## Matching a wanted formation energy within crystals that contain zinc

This search goes through 11 crystals that contain zinc looking for a formation energy of -0.468 eV/atom, within 0.050 eV/atom. We run rSCAN in GPAW on one candidate at a time. Earlier calculations already give the mean nearest-neighbour distance of each candidate, listed below.

| candidate | mean nearest-neighbour distance (Å) |
|---|---|
| ZnO (zinc blende) | 1.9689 |
| MgZn2O3 (P3m1) | 1.9656 |
| Zn2PI (P3m1) | 2.4053 |
| ZnAlAu (half-Heusler) | 2.6064 |
| ZnHgS2 (P3m1) | 2.3862 |
| ZnAl2SiAs4 (I-42m) | 2.4009 |
| ZnSe (zinc blende) | 2.4470 |
| Zn2Pt (antifluorite) | 2.5526 |
| MgZnS2 (P3m1) | 2.3598 |
| ScZnGe (P-62m) | 2.6265 |
| NaLiZn3Te4 (P-43m) | 2.6998 |

Earlier results for crystals that contain zinc show that those with a larger mean nearest-neighbour distance mostly have a higher formation energy. We use this to guide the choice.

The search opens with ZnO. Its formation energy is -1.633 eV/atom. Since we fell short, the next candidate is Zn2PI, whose mean nearest-neighbour distance is larger at 2.4053 Å. It comes out at -0.434 eV/atom. This crystal meets the target of -0.468 eV/atom, which completes the search.